Calculations with PET-OMat-S+D3(BJ) in UPET 0.3.1 were used to locate the pressure at which the density of Ti2Cd2P3Cl3 (C2/m) came to 4.527 g/cm³, within 0.030 g/cm³. Only the settings 0, 1.5, 3, 4.5 and 6 GPa were available for the calculations.

The first run, at 0 GPa, gave 4.218 g/cm³.
It is known that pressure raises the density. As the current value was too low, 3 GPa was tried next and yielded 4.513 g/cm³.
This value fell within the tolerance, so the search was concluded after two runs.